Locating the share of Se replaced by S at which GaSe (R3m) reached the desired lattice parameter c

The question was at which share of Se replaced by S the lattice parameter c of GaSe (R3m) would reach 8.101 Å, within 0.010 Å. Calculations with rVV10 in the unnamed plane-wave code were used to answer it. Calculations could be performed at 0, 25, 50, 75 and 100 %, and at these settings alone.

The value obtained in the first run, at 100 %, was 8.015 Å.

A value that was too low came from the first run, which had used the outermost setting. This left settings on a single side, and the run with 75 % that came next gave 8.102 Å.

The result was therefore close enough to the target of 8.101 Å, and no further runs were made.

Exactly 8.101 Å would have required a setting of about 75.3 %, as interpolated between the runs.